The task is to find which of 10 crystals that contain tellurium comes to a mean nearest-neighbour distance of 2.741 Å, allowing 0.020 Å. The candidates are calculated with PBEsol in the unnamed code, one at a time.

The following table gives the mean atomic mass of all candidates, which is known beforehand.

| candidate | structure | mean atomic mass (u) |
|---|---|---|
| InPb4Te5 | I4/mmm | 158.16 |
| NaSbTe2 | R-3m | 99.99 |
| AlCd2AgTe4 | Pm | 108.76 |
| In2TeS | P4/mbm | 97.32 |
| CdHgTeSe | Pmm2 | 129.89 |
| Zn6Te5Se | C2/m | 92.44 |
| ZnHg5Te6 | I222 | 152.83 |
| Cd3TeSe2 | Cmc2_1 | 103.80 |
| SrReTeO6 | P312 | 55.27 |
| Mg4TeSe2S | P3m1 | 51.85 |

Among crystals that contain tellurium, a higher mean atomic mass has mostly been found together with a larger mean nearest-neighbour distance in earlier results, so this helped decide which candidate to try next. Mg4TeSe2S is calculated first, with a result of 2.553 Å. The value is too low. The next choice is therefore SrReTeO6, which has a higher mean atomic mass of 55.27 u, and its result is 2.020 Å. Here the rule of thumb fails, because the result for SrReTeO6 moved away from the target. The mean atomic mass alone does not decide the outcome, so the search continues. Since the result is below the target, a crystal with a higher mean atomic mass is chosen next. This is ZnHg5Te6, whose mean atomic mass is 152.83 u, and it gives 2.727 Å. This is within the tolerance of the target, so this crystal is the one that was looked for.